The target is a strain normal to the plane of 0.9 % for Cs3Rb (Fm-3m), with a tolerance of 0.1 %. We vary the biaxial strain in the (111) plane and calculate each setting with PBEsol in GPAW 26.7.0. The choice is limited to -2, -1, +1 and +2 %. Runs at other settings are not possible.

The first run, at +2 %, gives -0.8 %. The result so far is too low, and a crystal that is stretched in a plane usually gets thinner across it. On that basis the search continues with -1 %, which returns 0.5 %.

Drawing a straight line through the last two results, we expect the target at about -1.9 %. The nearest setting we can use is -2 %, and it gives 0.9 %. This is within the tolerance, so the search ends here.